The question addressed was which of 9 crystals that contain arsenic would have a minimum direct gap of 1.490 eV with a tolerance of 0.030 eV. Calculations with HSE06@PBE in GPAW were performed on one candidate at a time. The crystal structures had been relaxed beforehand with LDA. The following table gives the mean atomic mass of each candidate, which was known before the search began.

| candidate | structure | mean atomic mass (u) |
|---|---|---|
| Al2SbAs | Pmn2_1 | 62.7 |
| In2BAsP2 | Imm2 | 62.9 |
| YZn3As2P | P-6m2 | 66.6 |
| Ga4AsP3 | P-4m2 | 55.8 |
| Al5As4P | I-4 | 46.6 |
| B6Sb5As | P3m1 | 62.4 |
| Al2AsP | P-4m2 | 40.0 |
| Ga2AsP | R3m | 61.3 |
| Al2InSb2As | I-4m2 | 81.2 |

Earlier results for crystals that contain arsenic showed that those with a higher mean atomic mass mostly had a smaller minimum direct gap, and this guided the choice of candidates.

Ga4AsP3 was calculated first, and its minimum direct gap was found to be 2.122 eV.

To lower the result, a candidate with a higher mean atomic mass was selected, namely In2BAsP2 (62.9 u). It gave 1.421 eV.

A straight line through the last two results put the target at a mean atomic mass of about 62.2 u. Of the candidates left, B6Sb5As came nearest, at 62.4 u, and it gave 1.493 eV.

With this result the search was complete, as the crystal met the target.